Question: at which strain along [0001] under uniaxial stress does the density of GaCuPCl (R3m) reach 3.846 g/cm³, within 0.008 g/cm³? Answered with PBE calculations in VASP. Only the settings 0, +1.5, +3 and +4.5 % are open for runs.

At +1.5 % the calculation gives 3.909 g/cm³. So far the result is too high. Because stretching a crystal usually lowers its density, the search moves to +3 %. The result there is 3.871 g/cm³.

A straight line through the last two runs reaches the target at about +4.0 %. Nearest available setting: +4.5 %, giving 3.833 g/cm³. The target of 3.846 g/cm³ falls between the results of two adjacent settings, +3 % and +4.5 %. Both miss the tolerance, so the search stops without a match. The best available is +4.5 % at 3.833 g/cm³. A linear estimate places the target at about +4.0 %.